The task here is to find the biaxial strain in the (0001) plane at which the mean nearest-neighbour distance of Ti6Si2B (P-62m) comes to 2.4827 Å, within 0.0010 Å. We answer it by calculation with PET-OMAD-S in UPET. For this question the available settings are 0, +1, +2 and +3 %, and the answer must be drawn from among them.

Starting at +3 %, we find 2.4957 Å. It helps here to recall that stretching a crystal usually moves its atoms apart. The value obtained so far is too high, so the next run uses +1 %, on the side this indicates, and yields 2.4861 Å. By a linear estimate from the two latest runs the target lies at about +0.3 %, so the next run is made at 0 %, the nearest setting available. It gives 2.4788 Å. No available setting reaches 2.4827 Å within the tolerance. The target lies between the results for the neighbouring settings 0 % and +1 %, but neither result is close enough. The closer of the two is +1 %, with 2.4861 Å. A straight line between the two results reaches the target at about +0.5 %.